**Adjusting thickness of a film with (110) faces to reach a set minimum direct gap in HgTe (zinc blende)**

Runs with PBE in PySCF were made to find the thickness of a film with (110) faces at which HgTe (zinc blende) had a minimum direct gap of 0.80 eV, within 0.05 eV. The set of settings at which runs could be made was restricted to 4.7, 7, 9.4 and 11.7 Å.

At 4.7 Å, the first run gave 1.60 eV. A value that was too high came from the first run, which had used the setting at the end of the range. The search therefore continued with 9.4 Å on the only side left, and this run gave 0.83 eV. The result lay close enough to the target of 0.80 eV, so the search stopped here.